Selecting from crystals of space group P-43m by their estimated Vickers hardnesses

The task is to find, among 9 crystals of space group P-43m, one whose estimated Vickers hardness is 3.9 GPa within 0.1 GPa. Candidates are calculated one by one with PBEsol, using Quantum ESPRESSO.

Earlier calculations give the volume per atom of each candidate, as listed in the following table.

| candidate | volume per atom (Å³) |
|---|---|
| Al4AsP3 | 21.00 |
| Al3InAs4 | 24.09 |
| In4Sb3P | 32.04 |
| GaIn3P4 | 23.91 |
| Ga4As3P | 22.00 |
| In3BSb4 | 29.64 |
| AlIn3P4 | 23.97 |
| Ga3InSb4 | 29.94 |
| Si5Sn3 | 25.03 |

Earlier results for crystals of space group P-43m show that those with a larger volume per atom mostly have a lower estimated Vickers hardness. This trend guides the choice of candidates.

A first calculation, for Si5Sn3, yields an estimated Vickers hardness of 6.3 GPa. Since the value exceeds the target, the search moves to Ga3InSb4, whose volume per atom of 29.94 Å³ is larger. Its result is 3.9 GPa. The crystal sought is therefore this one, found within the tolerance of the target after two runs.